Among 10 crystals that contain phosphorus, we looked for a crystal whose minimum direct gap came to 1.324 eV, to within 0.050 eV, running AM05 in VASP for one candidate at a time. The geometries came from an earlier relaxation with PBE. The table below gave the mean atomic mass of each candidate, known before the search started.

| candidate | mean atomic mass (u) |
|---|---|
| Al3As2P (P3m1) | 44 |
| Al2In5As3P4 (R3m) | 70 |
| GaIn3P4 (Cm) | 67 |
| Al3Ga4P7 (R3m) | 41 |
| InP (zinc blende) | 73 |
| AlIn2AsP2 (P3m1) | 66 |
| Al2GaAs2P (Cm) | 51 |
| AlGa2B2P5 (R3m) | 34 |
| Ga4AsP3 (Amm2) | 56 |
| AlIn4P5 (Imm2) | 64 |

For crystals that contain phosphorus, earlier results suggested that when the mean atomic mass was higher, the minimum direct gap was mostly smaller. That steered the choice.

Our first calculation was for Al2In5As3P4 and gave a minimum direct gap of 0.262 eV. The value was too low. Next came Al3Ga4P7, a crystal with a lower mean atomic mass (41 u), and it gave 1.716 eV. The linear estimate from the last two results gave a mean atomic mass of about 49 u for the target. Nearest among the rest was Al2GaAs2P, at 51 u, with a result of 1.583 eV. Since the result was above the target, we moved to a higher mean atomic mass and took AlIn4P5 (64 u), which gave 0.859 eV. From the last two results, a straight line gave about 56 u as the mean atomic mass to aim for. Among the remaining crystals Ga4AsP3 was closest, at 56 u, and it gave 1.107 eV. The search came up empty. What we had computed, together with the rule behind the search, put the wanted mean atomic mass between 51 u and 56 u. When we went through the candidates not yet tried, none of them had a mean atomic mass in that interval. Our closest result was 1.107 eV, for Ga4AsP3.